A search by static permittivity among crystals of space group I4/mmm

Which of 10 crystals of space group I4/mmm has a static permittivity of 15, within 2? We calculate the static permittivity with PBEsol in the unnamed code, one candidate at a time. Earlier calculations give the minimum direct gap of each candidate, as the following table lists.

<table>
<tr><th>candidate</th><th>minimum direct gap (eV)</th></tr>
<tr><td>Th2SN2</td><td>1.9</td></tr>
<tr><td>Th2SeN2</td><td>1.8</td></tr>
<tr><td>Ba2SnO4</td><td>3.2</td></tr>
<tr><td>Ba2PbO4</td><td>1.9</td></tr>
<tr><td>Cd2SiO4</td><td>2.0</td></tr>
<tr><td>Sr2TiO4</td><td>2.1</td></tr>
<tr><td>Ba2ZrO4</td><td>3.1</td></tr>
<tr><td>Th2TeN2</td><td>1.5</td></tr>
<tr><td>K2Na3Cl5</td><td>4.8</td></tr>
<tr><td>Na5BrCl4</td><td>4.6</td></tr>
</table>

To choose among the candidates, the search uses what earlier results show for crystals of space group I4/mmm, namely that a larger minimum direct gap mostly comes with a lower static permittivity.

For Cd2SiO4, the first candidate, the calculated static permittivity is 27.

This is too high, so the next candidate has a larger minimum direct gap: Ba2SnO4, with 3.2 eV. It gives 20.

Too high, so we pick a crystal with a larger minimum direct gap, namely Na5BrCl4 at 4.6 eV. It yields 6.

The search ends here without a match. The results so far, together with the rule that guides the search, place the wanted crystal at a minimum direct gap between 3.2 eV and 4.6 eV, but none of the untried candidates falls in that range. The closest result is that of Ba2SnO4, at 20.